The task was to find the biaxial strain in the (0001) plane at which the density of Ti3Nb2W3N8 (P3m1) reached 10.10 g/cm³, within 0.02 g/cm³. This was answered with calculations using r2SCAN in VASP 6.6.1. Only the settings 0, +1, +2 and +3 % were accessible to the calculations.

A first run was made at +3 %. It gave 9.64 g/cm³.

Because stretching a crystal usually lowers its density, a value that was too low pointed towards +1 %. The run at +1 % gave 9.95 g/cm³.

A straight line through the last two runs reached the target at about 0.0 %. The nearest available setting was 0 %, which gave 10.11 g/cm³.

With this result inside the tolerance, the search was complete after three runs.

Each run described above appears in the table that follows, in the order in which it was carried out.

| strain (%) | density (g/cm³) |
|---|---|
| 3 | 9.64 |
| 1 | 9.95 |
| 0 | 10.11 |